The task is to find the biaxial strain in the (0001) plane at which Si4GeSn3 (R3m) has a density of 4.19 g/cm³, within 0.01 g/cm³, using PBE calculations in CP2K. Here the choice is restricted: a run can be set up at -1.6, -0.8, 0, +0.8 and +1.6 %, but nowhere else.

Starting at +1.6 %, the calculation gives 4.14 g/cm³. It is well established that stretching a crystal usually lowers its density. Given that the current value is too low, +0.8 % is the natural next choice, and it yields 4.19 g/cm³. That is within the tolerance, so the search ends after two runs.